### Point defects in crystals that contain gallium: selection of a crystal with a given change in volume per atom

This search concerns 14 point defects in crystals that contain gallium, of which one with a change in volume per atom within 0.2 % of -2.5 % is to be found. Each candidate is evaluated separately in GPAW 26.7.0 with LDA.

For each candidate, the distance to the site's neighbours has been obtained in earlier calculations. These values are listed here.

| candidate | crystal structure | defect | mean distance to neighbours (Å) |
|---|---|---|---|
| Al2Ga2As3P | Pm | 16.7% Si | 2.404 |
| Ga4Se3S | P3m1 | 6.25% Si | 2.371 |
| Ga2AsP | P-4m2 | Ge-doped, cell of 32 atoms | 2.387 |
| GaIn3S4 | P3m1 | 25% Cl | 2.744 |
| AlGaSbAs | P3m1 | Te-doped, −2% biaxial strain in the (0001) plane, cell of 36 atoms | 2.647 |
| Ga3AlN4 | P-43m | B-doped, cell of 32 atoms | 1.630 |
| GaInBi2 | R3m | 12.5% Se | 2.699 |
| Al2GaAsP2 | I-4m2 | 25% Pb | 2.686 |
| Ga2Mo2C | P6_3/mmc | 25% V | 1.999 |
| GaCuSe2 | I-42d | Cd-doped, cell of 32 atoms | 2.558 |
| AlGaIn4As6 | P3m1 | Si-doped, cell of 36 atoms | 2.391 |
| GaAlSb2 | P-4m2 | In-doped, cell of 32 atoms | 2.758 |
| Y2Ga8Co | P4/mmm | 12.5% In | 2.981 |
| AlGa2Sb3 | C222_1 | 25% Mg | 2.730 |

Earlier results for point defects in crystals that contain gallium show that those with a larger distance to the site's neighbours mostly have a larger change in volume per atom. This is used to guide the choice of candidates.

Al2GaAsP2 with 25% Pb was calculated first and yielded 6.3 %. Since the value was above the target, B-doped Ga3AlN4 was tried next, with a smaller distance to the site's neighbours of 1.630 Å. The result was -3.2 %. As the last result is too low, Ga2Mo2C with 25% V, with a larger distance to the site's neighbours (1.999 Å), was calculated next and gave -2.4 %. This is within the tolerance of the target, so this crystal is the one sought, and the search was ended after three runs.